Among 10 crystals that contain mercury, which one reaches a formation energy of -0.57 eV/atom, within 0.01 eV/atom? We calculate the formation energy with SOGGA in VASP 6.6.1, candidate by candidate. The candidates and their known mean atomic mass:

```
candidate            mean atomic mass (u)
Cu2HgSnSe4 (I-42m)                   95.3
MgHg2PbTe4 (R3m)                    142.9
Cu2HgSnS4 (I-42m)                    71.8
Hg2SeS (Cm)                         128.1
ZnHg2PbTe4 (R3m)                    148.0
Cu2HgSnSe2S2 (Fmm2)                  83.6
Zn3HgSeS3 (R3m)                      71.5
BeHg2PbTe4 (R3m)                    141.0
Zr4Ti4Ag3Hg (I4mm)                   90.0
Cu2HgPbTe4 (I-42m)                  130.7
```

The trend holds within crystals that contain mercury. Earlier results link a higher mean atomic mass to a higher formation energy in most cases. So the mean atomic mass guides the choice. Starting with Hg2SeS, we obtain -0.16 eV/atom. The last result is too high. So the next candidate has a lower mean atomic mass: Zn3HgSeS3, at 71.5 u. It gives -0.57 eV/atom. That crystal meets the target of -0.57 eV/atom. The search ends after two runs.